The question is which biaxial strain in the (001) plane gives Li2SiO3 (Cmc2_1) a band gap of 8.266 eV, allowing a deviation of 0.020 eV. I answer it with GPAW 26.7.0, at the PBE0@PBE level. The structures used here had been relaxed beforehand with r2SCAN, not with the method of the calculations themselves. The available settings are limited to -3.6, -2.4, -1.2 and 0 %. No other settings can be run.

The run at 0 % comes first and gives 7.956 eV. The first run used a setting at one end of the available range, and its result was too low. Only the settings on one side of it are left, so I run -2.4 % next. It gives 8.165 eV.

Drawing a straight line through the two latest results, I expect the target at roughly -3.6 %. The nearest setting I can use is -3.6 %. It gives 8.266 eV. This is within the tolerance, so I stop here.